The question is which of 12 crystals that contain nitrogen has a band gap equal to 0.9 eV to within 0.1 eV. Candidates are calculated one after another with HSEsol, using VASP. Structural relaxation was performed separately, with r2SCAN. Each candidate is listed with its mean atomic mass, which does not need to be calculated.

| candidate | structure | mean atomic mass (u) |
|---|---|---|
| Zr2HfTiN2 | Pm | 72.8 |
| NbVN2 | P-6m2 | 43.0 |
| ZrHfAlN3 | P3m1 | 56.5 |
| AlGa2As2N | P3m1 | 55.0 |
| Al6PN5 | Cm | 21.9 |
| ScAl2InN4 | P3m1 | 33.7 |
| ZrN | rock salt | 52.6 |
| YAlIn2N4 | Ama2 | 50.2 |
| Sc3AlGaN5 | Cm | 30.2 |
| AlGa2InPN3 | Pm | 44.3 |
| YSc3In4N8 | P3m1 | 49.7 |
| Sc2TaNbN4O2 | Amm2 | 45.2 |

Among crystals that contain nitrogen, a higher mean atomic mass has mostly gone with a smaller band gap in earlier results. The next candidate is chosen on this basis.

The search begins with ScAl2InN4, which gives 2.8 eV.

The value is too high. ZrHfAlN3, with its higher mean atomic mass of 56.5 u, is calculated next and yields 0.0 eV.

Linear estimate: target at mean atomic mass ≈ 49.2 u. Nearest remaining candidate: YSc3In4N8, mean atomic mass 49.7 u. Result: 1.9 eV.

Joining the last two results by a straight line gives a mean atomic mass of about 53.3 u for the target. The closest candidate left is ZrN, at 52.6 u, which yields 0.0 eV.

The value is too low. YAlIn2N4, with its lower mean atomic mass of 50.2 u, is calculated next and yields 1.7 eV.

Outcome: no match. Expected range of mean atomic mass, derived from the results so far and the search rule: 50.2 u to 52.6 u. Untried candidates within this range: none. Closest computed value: 1.7 eV, for YAlIn2N4. Runs performed: five runs.